To find the share of Sn replaced by Si that gives YMn6Ge2Sn4 (P6/mmm) a maximum atomic spin moment of 2.067 μB within 0.010 μB, I ran a series of PBE calculations with GPAW 26.7.0. Only a fixed set of settings could be run, namely 0, 25, 50, 75 and 100 %.

At 25 %, the first calculation yielded 2.112 μB.

The value was too high. Since one run alone does not indicate the direction, a second run followed at 0 %, giving 2.163 μB.

The last two runs, joined by a straight line, point to about 47 %. I therefore calculated at 50 % and obtained 2.063 μB.

The result meets the target of 2.067 μB within the tolerance, which ended the search after three runs.